Among 13 crystals that contain zirconium, one is sought whose Young's modulus equals 339.3 GPa to within 10.0 GPa. Candidates are calculated one by one with PET-OMAD-S in UPET. The table lists the formation energy of each candidate, taken from earlier calculations.

| candidate | structure | formation energy (eV/atom) |
|---|---|---|
| Zr3Pd5 | P4/mmm | -0.75 |
| ZrTe | WC type | -0.99 |
| Sc2ZrB6 | R-3m | -0.97 |
| ZrTaMoSi6 | P2 | -0.58 |
| ZrVN2 | R-3m | -1.49 |
| Zr2TaB6 | R-3m | -0.98 |
| Zr2TiN3 | P2/m | -1.92 |
| ZrHfCN | I-4m2 | -1.54 |
| Zr3TiC4 | Pm-3m | -0.87 |
| ZrHf3CN3 | Amm2 | -1.77 |
| Zr3Cu2Rh | Cmmm | -0.34 |
| ZrHfNb2W2 | Pmma | -0.03 |
| ZrTiSi2 | P-6m2 | -0.71 |

Earlier results for crystals that contain zirconium show that those with a higher formation energy mostly have a lower Young's modulus. This guides the choice.

Starting with ZrTiSi2, the result is 167.3 GPa.

To raise the value, a candidate with a lower formation energy is taken: ZrVN2, at -1.49 eV/atom. The result is 338.2 GPa.

This crystal fulfils the condition. The search ends after two runs.